Target: a density of 8.04 g/cm³ for Co3NiSiGe (Pm), within 0.02 g/cm³. Variable: biaxial strain in the (010) plane. Method: PBE in the unnamed code. Runs are possible only at the following settings: 0, +1.5, +3 and +4.5 %.

The search starts at 0 %, which gives 8.29 g/cm³. +1.5 % is chosen next because the value so far is too high and stretching a crystal usually lowers its density. It gives 8.15 g/cm³. The last two runs define a straight line that meets the target at about +2.7 %. At +3 %, the nearest setting available, the result is 8.03 g/cm³. The result matches 8.04 g/cm³ within the tolerance. The search ends here.